Finding the pressure that gives ScInO3 (C2/m) a set mean nearest-neighbour distance

Which pressure gives ScInO3 (C2/m) a mean nearest-neighbour distance of 2.0131 Å, within 0.0020 Å? Each run is a PBEsol calculation in GPAW 26.7.0. The available settings are 0, 2.5, 5 and 10 GPa, and no runs can be made at other values.

The first run, at 0 GPa, gives 2.0477 Å.

The value so far is too high. Since pressure usually brings the atoms closer together, the next setting is 2.5 GPa, which gives 2.0386 Å.

A straight line through the last two runs reaches the target at about 9.5 GPa. Nearest available setting: 10 GPa, giving 2.0134 Å.

Result at 10 GPa: 2.0134 Å, which meets the target.